### Finding the biaxial strain in the (111) plane that gives Ga (I-43d) a target in-plane stress

We search for the biaxial strain in the (111) plane that brings the in-plane stress of Ga (I-43d) to −0.3 GPa within 0.1 GPa, using r2SCAN in GPAW 26.7.0. Runs are available at -1, -0.5, +0.5 and +1 % and at no other setting.

Our first run uses −1 % and returns −0.9 GPa.

With the value too low, the study turns to the side that the physics favours, because more stretching needs more tensile stress. It runs −0.5 % and obtains −0.3 GPa. With this the search reaches −0.3 GPa within the tolerance and stops.